Calculations with PET-OMat-S in UPET serve to establish the pressure at which Nb4Se3S (P-6m2) attains a volume per atom of 17.02 Å³, within 0.07 Å³. The available runs are restricted to the settings 0, 5, 10 and 15 GPa.

Starting at 0 GPa, the calculation returns 17.59 Å³. It is known that pressure lowers the volume per atom. With the present value too high, the appropriate next setting is 5 GPa, and it gives 17.00 Å³. The result agrees with the target of 17.02 Å³ within the tolerance, so no further run is needed.